Of 11 crystals that contain germanium, one with a maximum zone-centre phonon frequency without LO shift of 285 cm⁻¹, within 30 cm⁻¹, is sought. Each candidate is calculated in turn with MACE-MPA-0 in MACE. The mean nearest-neighbour distance of each candidate is known from earlier calculations:

| candidate | structure | mean nearest-neighbour distance (Å) |
|---|---|---|
| LiLaZn4Ge4 | P4mm | 2.642 |
| HfSiGe2 | P3m1 | 2.466 |
| Ge2TeS3 | Ima2 | 2.480 |
| Si2GePbN4O2 | P1 | 1.745 |
| GaIr3Ge2 | P6/mmm | 2.572 |
| GeSnPb5C5 | Cm | 2.302 |
| Ti2CoAuGe2 | Pmn2_1 | 2.509 |
| Zn2Cd3GeO6 | P3m1 | 2.054 |
| La2PtGeO6 | R-3 | 2.061 |
| HfGeO4 | P-6m2 | 1.792 |
| Au2GeP2 | Cmcm | 2.351 |

Among crystals that contain germanium, a larger mean nearest-neighbour distance has mostly gone with a lower maximum zone-centre phonon frequency without LO shift in earlier results. The choice of candidate follows this trend.

First candidate: Zn2Cd3GeO6, with a maximum zone-centre phonon frequency without LO shift of 563 cm⁻¹. The result exceeds the target. Next: Au2GeP2, whose mean nearest-neighbour distance is larger (2.351 Å). Result: 493 cm⁻¹. Since the last result is too high, the next candidate has a larger mean nearest-neighbour distance: LiLaZn4Ge4, at 2.642 Å, giving 224 cm⁻¹. The last two results, joined by a straight line, place the target near a mean nearest-neighbour distance of 2.576 Å. GaIr3Ge2, with 2.572 Å, comes nearest and gives 237 cm⁻¹. Too low, so a crystal with a smaller mean nearest-neighbour distance is next: Ti2CoAuGe2, with mean nearest-neighbour distance 2.509 Å. It gives 268 cm⁻¹. This crystal is the one sought, and the search ends.